Calculations with HSE06@PBE, run in GPAW, are used here to find the thickness of a film with (001) faces that brings the band gap of NaF (rock salt) to 7.845 eV within 0.008 eV. These values rest on structures that had already been relaxed with a different method, LDA. Runs are possible at 4.5, 6.8, 9 and 11.3 Å, and at no other settings.

The search opens at 6.8 Å, with a result of 7.798 eV. The value is below the target. With a single point the direction is unclear, so the next run is at 4.5 Å, giving 7.692 eV. That move led away from the target. Turning around, a run at 9 Å yields 7.831 eV. Heading the right way but not yet there, the next calculation goes on to 11.3 Å. It returns 7.850 eV. With that, the target of 7.845 eV is met within the tolerance after four runs.